The task is to find, among 13 films with (0001) faces, one with an ionisation energy of 2.02 eV, within 0.20 eV. Candidates are calculated one by one with PBE in VASP 6.6.1. We start from earlier calculations of the band gap. The table gives it for every candidate.

| candidate | crystal structure | film | band gap (eV) |
|---|---|---|---|
| ScAl2N3(0001) | P-3m1 | 12.7 Å | 2.64 |
| CaMgSn2O6(0001) | – | 10 Å, Ca at the surface | 2.56 |
| Al5Ga2N7(0001) | – | 15 Å, Ga at the surface | 2.20 |
| GdH3O3(0001) | P6_3/m | 5.4 Å | 3.02 |
| CaMg2Sb2(0001) | P-3m1 | 7.6 Å | 1.47 |
| SiO2(0001) | P3_221 | 11.0 Å | 3.64 |
| InCu3O2(0001) | R-3m | 6.5 Å | 0.94 |
| La2Cl3F3(0001) | – | 9 Å, F at the surface | 4.21 |
| Tl6TeO6(0001) | R-3 | 3.7 Å | 3.28 |
| In2O3(0001) | – | 10 Å, In at the surface | 1.36 |
| K3P(0001) | P6_3/mmc | 15.2 Å | 0.24 |
| LaCl3(0001) | P6_3/m | 8.7 Å | 3.65 |
| Al5In2N7(0001) | – | 15 Å, In at the surface | 0.35 |

Earlier work on films with (0001) faces links band gap to ionisation energy. A larger band gap mostly comes with a higher ionisation energy. The choice of candidates follows this.

The first candidate is Tl6TeO6(0001). Its ionisation energy comes out at 5.25 eV. Above target. We move to a smaller band gap and calculate InCu3O2(0001), at 0.94 eV. This gives 4.67 eV. This is too high. The next candidate should have a smaller band gap. K3P(0001), at 0.24 eV, gives 2.10 eV. Its result lies within the tolerance of the target value, 2.02 eV. This crystal is the one sought.